Finding the strain along [1-100] under uniaxial stress that gives NbWTe2Se2 (P3m1) a chosen volume per atom

For NbWTe2Se2 (P3m1), the question is which strain along [1-100] under uniaxial stress brings the volume per atom to 23.72 Å³ within 0.02 Å³. Calculations with rev-vdW-DF2 in VASP 6.6.1 were used to find out. Only a fixed set of settings was available for the calculations, namely 0, +1.2, +2.4 and +3.6 %, so the answer has to be one of these.

Starting at 0 % gives a value of 23.56 Å³.

It is known that stretching a crystal usually gives it more volume. As the result up to this point was too low, this pointed towards +1.2 %, which gave 23.72 Å³.

This is within the tolerance, so the search ended here.